Finding a crystal with a set formation energy among crystals of space group Amm2

This search runs through 9 crystals of space group Amm2 one by one. It stops at a formation energy of -3.33 eV/atom, within 0.10 eV/atom. All calculations use SevenNet-0 in SevenNet.

Each candidate's mean atomic mass is listed below. No calculation is needed for it.

| candidate | mean atomic mass (u) |
|---|---|
| BaSrZr2O6 | 50.3 |
| Si3Ge4Sn | 61.7 |
| Hf2SnPbO6 | 77.9 |
| Ag2Au2TeSe | 136.0 |
| KLiTa2O6 | 50.4 |
| Hf5TaN6 | 96.5 |
| Co2Pd4Si3 | 69.8 |
| YVCoAg | 76.7 |
| SrCaHf2O6 | 58.1 |

Earlier results cover crystals of space group Amm2. In these, the formation energy is mostly higher where the mean atomic mass is higher. The search uses this as a guide.

The search starts with YVCoAg. The result is 0.22 eV/atom.

Too high. BaSrZr2O6, with a lower mean atomic mass of 50.3 u, comes next. It yields -3.25 eV/atom.

This crystal meets the target of -3.33 eV/atom. The search stops.